Finding the biaxial strain in the (111) plane that gives ErSb (rock salt) a chosen volume per atom

We want to find the biaxial strain in the (111) plane at which ErSb (rock salt) has a volume per atom of 29.40 Å³, with a tolerance of 0.04 Å³. To do this, we run SevenNet-l3i5 calculations in SevenNet at several settings. The available settings are -2, -1, 0, +1 and +2 %. Any answer therefore has to be one of these values.

We begin at 0 % and obtain 29.17 Å³.

The result so far is too low. Since stretching a crystal usually gives it more volume, the next setting should lie on the side that corrects this, so we ran +1 %, which gave 29.39 Å³.

This result meets the target within the tolerance, so we stopped the search at this point.